We search 15 lead-doped crystals for a change in volume per atom of 3.182 %, within 0.200 %, calculating one candidate at a time with r2SCAN+SOC in the unnamed plane-wave code. The table lists the distance to the site's neighbours of every candidate, taken from earlier calculations.

| candidate | crystal structure | defect | mean distance to neighbours (Å) |
|---|---|---|---|
| Ta2GaC | P6_3/mmc | Pb-doped, cell of 32 atoms | 3.0094 |
| NaLiTaNbO6 | R3 | Pb-doped, cell of 40 atoms | 2.5573 |
| Ti3In | P6_3/mmc | Pb-doped, cell of 24 atoms | 2.9628 |
| AlCo | CsCl type | Pb-doped, cell of 32 atoms | 2.5354 |
| CdAg2GeTe2Se2 | C2 | Pb-doped, cell of 32 atoms | 3.0121 |
| InNi3Sn2 | P6/mmm | Pb-doped, cell of 36 atoms | 2.6616 |
| AlAgO2 | R-3m | Pb-doped, cell of 28 atoms | 2.2025 |
| Ga4InCu3O8 | Pmm2 | Pb-doped, cell of 32 atoms | 2.1990 |
| Ga3In2Sb5 | R3m | Pb-doped, cell of 30 atoms | 2.9122 |
| InRh | CsCl type | Pb-doped, cell of 32 atoms | 2.7798 |
| Ti2O3 | R-3c | Pb-doped, cell of 40 atoms | 2.4026 |
| In2Pt | antifluorite | Pb-doped, cell of 24 atoms | 2.8088 |
| CdP2 | Pna2_1 | Pb-doped, cell of 24 atoms | 2.5896 |
| Al3Ni2 | P-3m1 | Pb-doped, cell of 30 atoms | 2.7830 |
| ZrN | rock salt | Pb-doped, cell of 32 atoms | 2.4397 |

For lead-doped crystals, previous calculations show a trend: as the distance to the site's neighbours rises, the change in volume per atom mostly falls. A larger distance to the site's neighbours therefore suggests a smaller change in volume per atom.

The calculation for Pb-doped CdAg2GeTe2Se2, the first candidate, gives 2.326 %. Since the value falls short of the target, Pb-doped Ga3In2Sb5 follows, with a smaller distance to the site's neighbours of 2.9122 Å. It yields 1.310 %. For Pb-doped Ga3In2Sb5 the value went the wrong way, although the rule of thumb suggested otherwise. The distance to the site's neighbours alone does not decide the outcome. To raise the result, we choose Pb-doped InNi3Sn2, whose distance to the site's neighbours of 2.6616 Å is smaller. The calculation gives 0.485 %. Against the rule of thumb, Pb-doped InNi3Sn2 lies further from the target. Other factors than the distance to the site's neighbours play a part, and we go on. Since the value falls short of the target, Pb-doped AlAgO2 follows, with a smaller distance to the site's neighbours of 2.2025 Å. It yields 7.119 %. The last two results, joined by a straight line, reach the target at a distance to the site's neighbours of about 2.4750 Å. Next comes Pb-doped ZrN, the closest left at 2.4397 Å, which gives 2.679 %. Based on a straight line through the last two values, the target lies at a distance to the site's neighbours of approximately 2.4128 Å. The closest candidate not yet calculated is Pb-doped Ti2O3, at 2.4026 Å, and its result is 3.046 %. With a value this close to the target of 3.182 %, this crystal is the answer, found after six runs.